## Finding a crystal with a set band gap among crystals of space group R3

Which of 14 crystals of space group R3 has a band gap of 4.5 eV, within 0.1 eV? To answer this, the band gap was calculated one candidate at a time using HSE06@PBE in GPAW. The geometries were not relaxed as part of these calculations, but had been relaxed beforehand with PBE. The following table gives the mean atomic mass of each candidate, which was known before the search.

\begin{tabular}{lr}
\hline
candidate & mean atomic mass (u) \\
\hline
Li2NbPO6 & 23.4 \\
Al2Te3 & 87.4 \\
BaCdSn2O6 & 58.3 \\
Li7TaO6 & 23.3 \\
In3BiO6 & 64.9 \\
Na2BiSbO6 & 47.3 \\
Li2BiSbO6 & 44.1 \\
Li2TaSbO6 & 41.3 \\
MgZn5O6 & 37.3 \\
YAl4Ga2InO12 & 32.2 \\
CsTlPb2F6 & 86.6 \\
K2BiSbO6 & 50.5 \\
Ga3InO6 & 42.0 \\
Al5InAsP5 & 40.0 \\
\hline
\end{tabular}

The choice of candidates was guided by earlier results for crystals of space group R3, which show that those with a higher mean atomic mass mostly have a smaller band gap.

The search begins with Al2Te3, for which the calculation gives 1.3 eV. This is too low, so the next candidate should have a lower mean atomic mass: MgZn5O6, with a mean atomic mass of 37.3 u, which gives 2.9 eV. Since the result is too low, I chose a crystal with a lower mean atomic mass next, namely Li7TaO6 (23.3 u), and it gives 6.3 eV. According to a straight line through the last two results, a mean atomic mass of about 30.7 u should meet the target. The closest of the remaining crystals is YAl4Ga2InO12, with 32.2 u, which gives 4.4 eV. That is within the tolerance, which identifies this crystal as the one being searched for.